## Search for a given band gap among crystals that contain cadmium

Among 8 crystals that contain cadmium, the one sought has a band gap of 3.5 eV, allowing 0.1 eV. Its band gap is obtained candidate by candidate with PBEsol+D3(BJ) in Quantum ESPRESSO. All structures were first relaxed with PBE+D3(BJ).

Known values of mean atomic mass for all candidates are listed below.

| candidate | mean atomic mass (u) |
|---|---|
| ZnCdCl4 (C2/m) | 53 |
| CdCl2 (R-3m) | 61 |
| CdHgAsCl (P3m1) | 106 |
| CdH2O2 (P-3m1) | 29 |
| CdCl2 (P-4m2) | 61 |
| CdCl2 (fluorite) | 61 |
| CdCl2 (CdI2 type) | 61 |
| CdHgAsI (P3m1) | 129 |

Within crystals that contain cadmium, earlier results link a higher mean atomic mass to a smaller band gap in most cases, which guides the choice of candidates.

For CdCl2 (R-3m), the first candidate, the calculation gives 3.3 eV. Since the result falls short of the target, ZnCdCl4 follows, its mean atomic mass being lower at 53 u. The result is 3.5 eV. That value meets the target of 3.5 eV, so this crystal is the one looked for.